# Finding the biaxial strain in the (100) plane that gives Ni2Pt2Si3Ge (Pm) the mean nearest-neighbour distance we want

I searched for the biaxial strain in the (100) plane at which the mean nearest-neighbour distance of Ni2Pt2Si3Ge (Pm) is 2.331 Å, give or take 0.002 Å, using MACE-MPA-0 in MACE 0.3.16. Only -2, -1, 0, +1 and +2 % are available as settings for these runs.

First I tried 0 % and got 2.348 Å. With the current value too high, and given that stretching a crystal usually moves its atoms apart, the sensible next step was -1 %. It produced 2.340 Å. From a linear estimate through the last two runs, the target should be at about -2.1 %. At -2 %, the nearest available setting, the result was 2.332 Å. That was close enough, so the search ended after three runs.

I have put every run mentioned above into the table below, listed in the order they were carried out.

```
strain (%)  mean nearest-neighbour distance (Å)
0                                         2.348
-1                                        2.340
-2                                        2.332
```